Target: a formation energy of −0.289 eV/atom, within 0.050 eV/atom, among 14 crystals of space group P-3m1. Each candidate is calculated separately with optB86b-vdW in VASP. For each candidate, the mean nearest-neighbour distance from earlier calculations is as follows.

```
candidate  mean nearest-neighbour distance (Å)
Hf2TaC3                                   2.27
SrSi2Sn2                                  2.81
Ti2TaC3                                   2.18
Cr6GeSn                                   2.46
Re2TeSe3                                  2.56
AuPtSn2                                   2.77
CuPtSn2                                   2.68
ReWS4                                     2.41
AgPdSn2                                   2.76
Zr3C2N                                    2.31
AgPtSn2                                   2.77
SrZn2Si2                                  2.61
Hf3C2N                                    2.28
NiPtSn2                                   2.64
```

Past results on crystals of space group P-3m1 point one way. A larger mean nearest-neighbour distance usually comes with a higher formation energy, and that helps decide what to try.

1. I started with NiPtSn2, which gives a formation energy of −0.470 eV/atom.
2. The result is below the target, so the next candidate should have a larger mean nearest-neighbour distance. CuPtSn2 has 2.68 Å and comes out at −0.346 eV/atom.
3. A straight line through the last two results puts the target at a mean nearest-neighbour distance of about 2.70 Å. Among the remaining candidates, AgPdSn2 comes nearest, at 2.76 Å. It gives −0.270 eV/atom.

That is the one. Finished after three runs.